Which of 10 crystals of space group Cmmm that contain oxygen has a Young's modulus of 190 GPa, within 7 GPa? We calculate the Young's modulus for one candidate at a time, with SevenNet-0 in SevenNet.

For each candidate, earlier calculations provide the formation energy. We list these values below.

```
candidate  formation energy (eV/atom)
NbBiO4                         -1.976
TiGe2SnO8                      -1.983
TiIrO4                         -1.860
GeSnTe2O2                      -0.607
NbSO                           -1.683
ZrGe2SnO8                      -2.017
ScTaO4                         -3.201
TaNbO4                         -2.558
HfGe2SnO8                      -2.085
MgZnO2                         -2.041
```

Among crystals of space group Cmmm that contain oxygen, a higher formation energy mostly goes with a lower Young's modulus, as earlier results show. This guides our next pick. First we calculate TiGe2SnO8. We get 261 GPa. This is too high. So we pick a crystal with a higher formation energy: NbSO, with -1.683 eV/atom. It gives 139 GPa. The last two results give a linear estimate: a formation energy of about -1.808 eV/atom. We take TiIrO4, at -1.860 eV/atom, as the nearest remaining candidate. It gives 187 GPa. This crystal fits the target of 190 GPa. We end the search here.